**Adjusting the biaxial strain in the (0001) plane to give Rb2SnF6 (P-3m1) a chosen mean nearest-neighbour distance**

For Rb2SnF6 (P-3m1), the task is to find the biaxial strain in the (0001) plane at which the mean nearest-neighbour distance comes to 2.2371 Å, give or take 0.0005 Å. The runs were done with PBE in GPAW 26.7.0. One thing to be aware of is that the setting cannot be varied freely. Runs are possible at 0, +1, +2 and +3 % and at no other values.

A first run at 0 % gives 2.2267 Å. The current result is too low, and stretching a crystal usually moves its atoms apart. Putting those two together, the next setting to try was +2 %. It gave 2.2333 Å.

The last two points, joined by a straight line, hit the target at about +3.2 %. The nearest setting to that is +3 %, which comes out at 2.2369 Å. Since this is within the tolerance, the search is finished, with three runs in total.